## Adjustment of strain along [111] under uniaxial stress to meet a mean nearest-neighbour distance specification for CeO2 (fluorite)

Question: at which strain along [111] under uniaxial stress does the mean nearest-neighbour distance of CeO2 (fluorite) reach 2.346 Å, within 0.001 Å? Calculations with PBE+D3 in GPAW 26.7.0 are used to answer it. Only the following settings can be checked: 0, +1.5, +3 and +4.5 %.

First, at 0 %: 2.358 Å. Run one was made at the end of the range and returned too high a value. That leaves settings on one side only. +1.5 % comes next and gives 2.351 Å. From the last two points, a linear estimate places the target at about +2.6 %. The run at +3 %, the closest setting, returns 2.345 Å. This lies within tolerance of the target of 2.346 Å, and the search ends after three runs.